# The biaxial strain in the (0001) plane that gives AlAg (WC type) a chosen Fermi velocity

Here, PBE calculations in CP2K locate the biaxial strain in the (0001) plane that gives AlAg (WC type) a Fermi velocity of 9.878 ×10⁵ m/s to within 0.006 ×10⁵ m/s. Only the settings 0, +0.8, +1.6 and +2.4 % are available for this search.

Starting at +1.6 %, the calculation gives 9.924 ×10⁵ m/s.

The value is too high, and a single run gives no direction, so the next run uses +0.8 %. It yields 9.877 ×10⁵ m/s. This result is close enough to 9.878 ×10⁵ m/s, and the search ends after two runs.